The question addressed here is which biaxial strain in the (111) plane gives Si (diamond) a maximum zone-centre phonon frequency without LO shift of 518.17 cm⁻¹, with a tolerance of 1.00 cm⁻¹. The answer is obtained from PBEsol calculations in VASP. Runs can be carried out at -2, -1, 0, +1 and +2 % only.

A first calculation is carried out at +1 %. It gives 504.15 cm⁻¹. The value falls short of the target, but one run alone does not indicate the direction of change. A second calculation at 0 % gives 508.33 cm⁻¹. From the last two points, a linear estimate puts the target at roughly -2.4 %. Using -2 %, the nearest available setting, the calculation gives 526.00 cm⁻¹. A linear estimate based on the last two results places the target near -1.1 %. The run is made at the closest available setting, -1 %, and yields 517.52 cm⁻¹. This is sufficiently close to 518.17 cm⁻¹, and the search concludes at this point.